Among 10 crystals that contain caesium, we want the one that reaches a band gap of 0.6 eV, within 0.1 eV. We compute the band gap with r2SCAN in the unnamed code, one crystal after another. The table below collects the formation energy of each candidate, as earlier calculations give it.

\begin{tabular}{lr}
\hline
candidate & formation energy (eV/atom) \\
\hline
Cs2InCuO2 (C2/m) & -0.87 \\
CsVBr3 (P6\_3/mmc) & -1.75 \\
CsScMo2O8 (P-3m1) & -2.60 \\
CsRbSnCl6 (F-43m) & -1.78 \\
Cs2Pb2Br3Cl3 (Pmm2) & -1.68 \\
CsVI3 (P6\_3/mmc) & -1.40 \\
Cs2SiI5Br (I4mm) & -1.18 \\
CsKAgSbCl6 (F-43m) & -1.47 \\
Cs2Ba2Br3Cl3 (Pmm2) & -2.48 \\
Cs2PtF6 (Fm-3m) & -2.41 \\
\hline
\end{tabular}

We lean on a trend from earlier results. In crystals that contain caesium, the ones with a higher formation energy mostly show a smaller band gap, and that tells us where to look.

We try CsScMo2O8 first and find 4.1 eV. That lands too high. We choose Cs2SiI5Br, which has a higher formation energy of -1.18 eV/atom, and get 0.6 eV. That is the one we want, so we stop the search after two runs.